## The uniaxial stress of GeSb4Te7 (P-3m1) as a function of the strain along [0001] under uniaxial stress

We determine, through calculations with LDA in VASP 6.6.1, the strain along [0001] under uniaxial stress at which the uniaxial stress of GeSb4Te7 (P-3m1) equals 0.23 GPa within 0.04 GPa. Because the runs could be performed only at -1, -0.5, +0.5 and +1 %, the search for the wanted value is restricted to these settings.

Starting at -1 %, the calculation returns -0.44 GPa. The value so far was too low. Because more stretching needs more tensile stress, the next run used +0.5 %, which gave 0.20 GPa. This meets the target of 0.23 GPa within the tolerance, and the search stops.